Among 11 chlorine-doped crystals, we look for one whose substitution energy comes to 2.50 eV, with a tolerance of 0.20 eV. We compute the substitution energy candidate by candidate, using SevenNet-l3i5 in SevenNet. From earlier calculations, I already know the distance to the site's neighbours of every candidate:

| candidate | crystal structure | defect | mean distance to neighbours (Å) |
|---|---|---|---|
| ZrHfSi2O8 | I-4 | Cl-doped, cell of 24 atoms | 2.382 |
| Mg3Pb4Se4S3 | R3m | Cl-doped, cell of 42 atoms | 3.028 |
| GdTaO4 | C2/c | Cl-doped, cell of 24 atoms | 2.495 |
| Na2Zn2O3 | P4_32_12 | Cl-doped, cell of 28 atoms | 2.405 |
| Ba2ZrHfO6 | P4/mmm | Cl-doped, cell of 30 atoms | 2.528 |
| Bi2SO2 | I4/mmm | Cl-doped, cell of 25 atoms | 2.771 |
| GaN | zinc blende | Cl-doped, cell of 32 atoms | 2.365 |
| GeBi2Te2S2 | – | Cl-doped, sheet, cell of 28 atoms | 3.121 |
| Mg2SeS | P3m1 | Cl-doped, cell of 32 atoms | 2.637 |
| Ca2GeO4 | P2_1/c | Cl-doped, cell of 28 atoms | 2.401 |
| NaF | rock salt | Cl-doped, cell of 32 atoms | 2.579 |

Earlier results for chlorine-doped crystals show that those with a larger distance to the site's neighbours mostly have a lower substitution energy. I use this to guide the choice. Our first calculation treats Cl-doped GdTaO4 and gives a substitution energy of 4.37 eV. To bring the result down, we look for a crystal with a larger distance to the site's neighbours. Cl-doped Bi2SO2, at 2.771 Å, gives 2.17 eV. Since the last value is too low, the next candidate is Cl-doped Mg2SeS, with a smaller distance to the site's neighbours of 2.637 Å. We obtain −0.35 eV. Against the rule of thumb, Cl-doped Mg2SeS takes us further from the target. The distance to the site's neighbours alone does not decide the outcome, and we go on. To raise the result, we look for a crystal with a smaller distance to the site's neighbours. Cl-doped Ba2ZrHfO6, at 2.528 Å, gives 3.49 eV. From a linear estimate based on the last two results, we expect the target near a distance to the site's neighbours of 2.556 Å. The nearest remaining candidate is Cl-doped NaF, at 2.579 Å, which yields 2.56 eV. The search stops here, after five runs, because this crystal meets the target closely enough.